For 11 crystals that contain tin, the question is which one has an effective electron mass of 0.206 mₑ within 0.030 mₑ. Runs use PBEsol with SIESTA 5.4.2, one crystal at a time.

Known minimum direct gap of the candidates, from earlier calculations:

| candidate | structure | minimum direct gap (eV) |
|---|---|---|
| ZnCdSnO4 | Pmma | 0.49 |
| TiSnPb2O6 | Fm-3m | 2.46 |
| SiGeSnO6 | P2 | 2.62 |
| Sr2HfSnO6 | P4/m | 3.83 |
| LiGaSnS4 | I-4 | 2.22 |
| Si3SnO8 | R3m | 2.99 |
| TiGe2SnO8 | Cmm2 | 1.78 |
| SrSnO3 | Imma | 1.64 |
| SiGe2SnO8 | Cmm2 | 1.49 |
| Mg2ZnSnO4 | I4mm | 2.17 |
| Mg2SiSnO6 | R3 | 3.57 |

Among crystals that contain tin, a larger minimum direct gap has mostly gone with a larger effective electron mass in earlier results. The choice of the next candidate relies on this, within crystals that contain tin only.

1. The first candidate is SrSnO3, with an effective electron mass of 0.350 mₑ.
2. Above target, so a smaller minimum direct gap is needed. SiGe2SnO8, at 1.49 eV, gives 0.249 mₑ.
3. The result exceeds the target. Next is ZnCdSnO4, whose minimum direct gap is smaller at 0.49 eV, and it gives 0.149 mₑ.

The search did not find the wanted crystal. Its minimum direct gap should fall between 0.49 eV and 1.49 eV, going by the rule followed and the results from three runs. No candidate left untried lies in that interval. The closest result was for SiGe2SnO8, with 0.249 mₑ.